**Setting the transverse strain of Pd3Bi2Se2 (C2/m) by variation of strain along [001] under uniaxial stress**

Using r2SCAN in VASP, runs on Pd3Bi2Se2 (C2/m) are made at several values of strain along [001] under uniaxial stress until the transverse strain comes to 0.57 %, within 0.06 %. Calculations could be carried out only at the following settings: -1.5, -0.75, +0.75 and +1.5 %.

The series began at +0.75 %, with a result of -0.27 %. The present result is too low, and because a crystal that is stretched in one direction usually shrinks across it, the appropriate side of the range is clear. The next run, at -1.5 %, returned 0.56 %. This result falls within the accepted tolerance around the target of 0.57 %. No further setting was tested.